# Setting the mean nearest-neighbour distance of Li6Hf2O7 (C2/c) by adjusting the biaxial strain in the (001) plane

This page records a search for the biaxial strain in the (001) plane at which the mean nearest-neighbour distance of Li6Hf2O7 (C2/c) comes to 2.0409 Å, with a tolerance of 0.0030 Å. All runs use PBE in VASP. Only the settings -3, -1.5, 0, +1.5 and +3 % are available for runs.

The search begins with a run at −3 %, giving 1.9722 Å. The current value is too low. It is known that stretching a crystal usually moves its atoms apart, so 0 % is the sensible next step. The run at 0 % gives 2.0072 Å.

Drawing a straight line through the last two results puts the target at roughly +2.9 %. We therefore run at +3 %, the closest setting available, and get 2.0390 Å. This meets the target of 2.0409 Å within the tolerance, so no further runs are needed.

Here is the full list of runs from this section, in the order they were run.

| strain (%) | mean nearest-neighbour distance (Å) |
|---|---|
| −3 | 1.9722 |
| 0 | 2.0072 |
| 3 | 2.0390 |